Pressure as a control parameter for the density of Ta3SbO10 (P4mm)

The aim was to identify the pressure at which Ta3SbO10 (P4mm) has a density of 5.40 g/cm³, within 0.02 g/cm³. To this end, PET-MAD-S 1.6 calculations were carried out with UPET. No runs are possible at settings other than 0, 3, 6 and 9 GPa.

A value of 5.28 g/cm³ resulted from the initial run at 0 GPa. The value obtained so far was too low. Since pressure raises the density, the search moved to 3 GPa, which gave 5.40 g/cm³. The target of 5.40 g/cm³ is thus met within the tolerance, and the search was concluded after two runs.